Screening the minimum direct gap of crystals of three elements

The search covers 12 crystals of three elements, looking for a minimum direct gap of 2.2 eV with a tolerance of 0.1 eV. Each candidate is calculated separately with r2SCAN+D3(BJ) in GPAW 26.7.0. All structures were first relaxed with PBE and then used for these calculations. The mean atomic mass of each candidate is already known and listed below.

| candidate | structure | mean atomic mass (u) |
|---|---|---|
| Si3GeO8 | C2/m | 23.74 |
| MgSnN2 | P-4m2 | 42.76 |
| GaBiO4 | P3_121 | 57.12 |
| ZnSeO4 | Cmcm | 34.72 |
| Al2GaP3 | I-4m2 | 36.10 |
| CuInS2 | I-42d | 60.62 |
| SiGeO4 | C2 | 27.45 |
| Al3SbAs2 | P3m1 | 58.76 |
| ZnCd3S4 | P-43m | 66.36 |
| CdSeO4 | Cmcm | 42.56 |
| ZnCdTe2 | R3m | 108.25 |
| MgZnO2 | R3m | 30.42 |

For crystals of three elements, earlier results link a higher mean atomic mass with a smaller minimum direct gap in most cases, which indicates where to look next. The first candidate is CuInS2, with a minimum direct gap of 0.2 eV. The next candidate, SiGeO4, has a lower mean atomic mass of 27.45 u, chosen because the last result was too low. Its result is 4.9 eV. The last two results, taken along a straight line, suggest a mean atomic mass of roughly 46.51 u. Among the candidates left, MgSnN2 with 42.76 u is the closest match and gives 1.2 eV. Joining the last two points by a straight line gives about 38.62 u as the mean atomic mass for the target. Among those left, Al2GaP3 at 36.10 u is nearest, with a result of 2.2 eV. With this result the crystal sought is found, and no further candidates are examined.